### Dependence of the mean nearest-neighbour distance of Sc2GaN3 (Immm) on strain along [100] under uniaxial stress

For Sc2GaN3 (Immm), the aim is a mean nearest-neighbour distance of 2.205 Å within 0.002 Å, reached by varying the strain along [100] under uniaxial stress. The runs use PET-OMat-S in UPET. Calculations are available only at the settings 0, +1.2, +2.4 and +3.6 %.

The first run, at 0 %, gives 2.190 Å.

The value obtained so far is too low. Since stretching a crystal usually moves its atoms apart, the next run uses +1.2 %, which gives 2.205 Å. With the result inside the tolerance, the search is complete after two runs.